The minimum direct gap of Cs2AlGaS4 (C2) should come to 4.89 eV, within 0.01 eV. Calculations in VASP 6.6.1 with G0W0@PBEsol show at which biaxial strain in the (001) plane this happens. A prior relaxation with r2SCAN supplies the structures used here. Runs are possible only at -2.4, -1.2, 0, +1.2 and +2.4 %.

We start at +1.2 % and get 4.93 eV. The value is too high. To learn which way it moves, we run at -1.2 % as well and obtain 5.02 eV.

The linear estimate from the last two runs is about +2.3 %. We run at +2.4 %, the closest available setting, and get 4.89 eV. This meets the target of 4.89 eV within the tolerance, and the search stops.